## Candidates for a given density of states at the Fermi level among crystals that contain nickel

It is to be found which of 13 crystals that contain nickel reaches a density of states at the Fermi level of 0.76 states/eV per atom to within 0.04 states/eV per atom. For this, PBEsol calculations in Quantum ESPRESSO 7.5 are run on one candidate at a time.

The mean nearest-neighbour distance of each candidate, as known from earlier calculations, is listed in the following table.

```
candidate     structure  mean nearest-neighbour distance (Å)
NiMoP             P-62m                                2.418
AlNiCu             P3m1                                2.458
FeNi3        Cu3Au type                                2.466
Hf3Ti3Al2Ni        Amm2                                2.657
CoNi2Si6           Immm                                2.301
NiSi2          fluorite                                2.334
NiPtSiGe         Pmn2_1                                2.365
CoNiPt2Si4           Pm                                2.304
NiCu            WC type                                2.464
MnFeNi2          P4/mmm                                2.476
NiSi               Pmmn                                2.333
NiPt2IrSi4           Pm                                2.367
NiPtSi         P6_3/mmc                                2.420
```

Earlier results for crystals that contain nickel show that those with a larger mean nearest-neighbour distance mostly have a higher density of states at the Fermi level. This trend is used to guide the choice of candidates.

1. A first calculation was made for CoNiPt2Si4, giving 0.29 states/eV per atom.
2. The value is too low. The search moves to a larger mean nearest-neighbour distance. For NiPtSi, with 2.420 Å, the result is 0.55 states/eV per atom.
3. A straight line through the last two results puts the target at a mean nearest-neighbour distance of about 2.514 Å. Of the remaining candidates, MnFeNi2 comes nearest (2.476 Å), and it gave 1.27 states/eV per atom.
4. The last result lies above the target, which points to a crystal with a smaller mean nearest-neighbour distance. AlNiCu, at 2.458 Å, produces 0.50 states/eV per atom.
5. Since the result was too low, FeNi3 was chosen next for its larger mean nearest-neighbour distance of 2.466 Å. A value of 0.76 states/eV per atom was obtained.

The result matches the target, 0.76 states/eV per atom, and this crystal is accepted. The search is completed after five runs.